Which biaxial strain in the (0001) plane gives Ti3Al3C5 (P6_3/mmc) a volume per atom of 10.9 Å³ within 0.1 Å³? Calculations with PBEsol in GPAW answer this. Only -1, 0, +1 and +2 % can be used as settings for the runs.

A first calculation at +1 % returns 10.7 Å³. The value so far is too low. Since stretching a crystal usually gives it more volume, the next run uses +2 %, which gives 10.9 Å³. With the result this close to 10.9 Å³, within the tolerance, no further runs are needed. The search took two runs.